### A search over pressure for a target minimum optical phonon frequency in AlCu2Au (Heusler)

At which pressure does AlCu2Au (Heusler) reach a minimum optical phonon frequency of 156.6 cm⁻¹, within 1.0 cm⁻¹? We determine this by r2SCAN calculations with the unnamed plane-wave code. The runs can only be carried out at the following settings: 0, 2.5, 5 and 7.5 GPa.

At 0 GPa, the first calculation gives 152.8 cm⁻¹. We started at the edge of the range of settings, and the value obtained there falls short of the target. This leaves only one side open. The second step therefore takes 2.5 GPa, and the calculation returns 159.5 cm⁻¹. Since 0 GPa and 2.5 GPa are adjacent settings and their results lie on opposite sides of the target of 156.6 cm⁻¹, the search cannot go further. Neither is close enough. Of the two, 2.5 GPa comes nearer, giving 159.5 cm⁻¹. Drawing a straight line between the two results, the target would lie at about 1.4 GPa.